The aim was an elastic constant C12 of 48.3 GPa for ZnBeTeSe (R3m), to within 0.6 GPa, by adjusting the biaxial strain in the (0001) plane. The calculations used PBEsol in Quantum ESPRESSO 7.5. Runs are possible at -3, -2, -1 and 0 % and at no other settings.

At 0 %, the calculation gives 39.4 GPa. With the first run at the end of the available range giving a value that is too low, all remaining settings lie on one side of it. Of these, -1 % is tried next and gives 43.5 GPa. Linearly, the target would be reached at about -2.2 %. The nearest setting available is -2 %, and it yields 47.9 GPa. The search ends here, with 47.9 GPa at -2 %, after three runs.